### Finding the pressure that gives TaNb4N5 (R-3m) a target lattice parameter a

At what pressure does the lattice parameter a of TaNb4N5 (R-3m) reach 3.087 Å, within 0.002 Å? We answer this with PET-OMAD-S calculations in UPET. Calculations can only be run at the following settings: 0, 3, 6 and 12 GPa.

Starting at 0 GPa, we obtain 3.096 Å.

Because pressure usually shortens the lattice parameters, a result that is too high calls for a move towards 6 GPa. That run gives 3.079 Å.

The last two points, joined by a straight line, meet the target at about 3.2 GPa. We used 3 GPa, the nearest setting, which gives 3.087 Å.

That is within the tolerance of the target, so the search stops here.